The target is an electron affinity of 3.4 eV, with a tolerance of 0.1 eV, and the candidates are 10 films with (110) faces. Their electron affinity is calculated individually with revPBE in Quantum ESPRESSO 7.5. All calculations use structures relaxed beforehand with PBEsol.

The following table lists the candidates together with their band gap, taken from earlier calculations.

```json
[
  {"candidate": "LaTaO4(110)", "crystal structure": "C2/m", "film": "7.7 Å", "band gap (eV)": 4.3},
  {"candidate": "AlN(110)", "crystal structure": "–", "film": "11 Å, Al at the surface", "band gap (eV)": 2.7},
  {"candidate": "ZnCdTe2(110)", "crystal structure": "–", "film": "9 Å, Te at the surface", "band gap (eV)": 1.7},
  {"candidate": "Al5In2N7(110)", "crystal structure": "–", "film": "11 Å, In at the surface", "band gap (eV)": 0.5},
  {"candidate": "ZnCdTeS(110)", "crystal structure": "–", "film": "9 Å, S at the surface", "band gap (eV)": 1.2},
  {"candidate": "YVO4(110)", "crystal structure": "I4_1/amd", "film": "10.1 Å", "band gap (eV)": 2.8},
  {"candidate": "SiGe(110)", "crystal structure": "zinc blende", "film": "3.9 Å, H-capped", "band gap (eV)": 2.2},
  {"candidate": "BP(110)", "crystal structure": "zinc blende", "film": "8.0 Å", "band gap (eV)": 0.6},
  {"candidate": "ZnCdTeSe(110)", "crystal structure": "–", "film": "9 Å, Se at the surface", "band gap (eV)": 1.4},
  {"candidate": "CdTe(110)", "crystal structure": "zinc blende", "film": "13.9 Å", "band gap (eV)": 1.4}
]
```

Among films with (110) faces, a larger band gap has mostly gone with a smaller electron affinity in earlier results, and the choice is made accordingly.

Starting with ZnCdTeS(110), one obtains 4.2 eV. This is too high, so a crystal with a larger band gap is taken next: SiGe(110), with a band gap of 2.2 eV. It gives 2.7 eV. A straight line through the last two results places the target at a band gap of about 1.7 eV. Of the remaining candidates, ZnCdTe2(110) comes nearest (1.7 eV), and it gives 3.4 eV. Since this crystal matches the target of 3.4 eV, the search concludes with it.